Finding the strain along [111] under uniaxial stress that gives Zn2CuAu (Heusler) a target Fermi velocity

Which strain along [111] under uniaxial stress brings the Fermi velocity of Zn2CuAu (Heusler) to 13.92 ×10⁵ m/s, within 0.01 ×10⁵ m/s? The answer is sought with PBE in SIESTA. Calculations are available only at the following settings: -2, -1, 0, +1 and +2 %.

At 0 %, the result is 13.99 ×10⁵ m/s. This is too high, and one run does not show which way to go. A second run at -1 % gives 14.01 ×10⁵ m/s.

Reversing direction, the run at +1 % gives 13.92 ×10⁵ m/s. The result is close enough to the target of 13.92 ×10⁵ m/s, and the search stops here.